Among 12 crystals of two elements, we look for a minimum direct gap of 2.448 eV. Anything within 0.100 eV will do. The minimum direct gap comes from RPBE calculations in Elk, done for one candidate after another. All structures had already been relaxed with PBE. The calculations here used those structures.

We already know the mean atomic mass for every candidate. Here it is:

```
candidate     structure  mean atomic mass (u)
Na2S       antifluorite                  26.0
Cu2O              Pn-3m                  47.7
SiC            wurtzite                  20.0
MgS            wurtzite                  28.2
SiO2             rutile                  20.0
MgO            wurtzite                  20.2
CuCl           wurtzite                  49.5
HfO2           fluorite                  70.2
AlN            wurtzite                  20.5
MgSe           wurtzite                  51.6
GaAs        zinc blende                  72.3
CdSe           wurtzite                  95.7
```

Among crystals of two elements, a higher mean atomic mass mostly goes with a smaller minimum direct gap. This guides our choice.

We start with Cu2O. The result is 0.475 eV.

To bring the value up, the next candidate has a lower mean atomic mass: SiC (20.0 u). The result is 3.981 eV.

Fit a straight line to the last two points. The target falls at a mean atomic mass of roughly 32.1 u. We pick MgS (28.2 u), the nearest one left. We get 3.602 eV.

So far, nothing fits. Our rule, applied to the results, narrows the mean atomic mass to the range from 28.2 u to 47.7 u. We have no untried crystal in that range. The best we found was MgS, at 3.602 eV.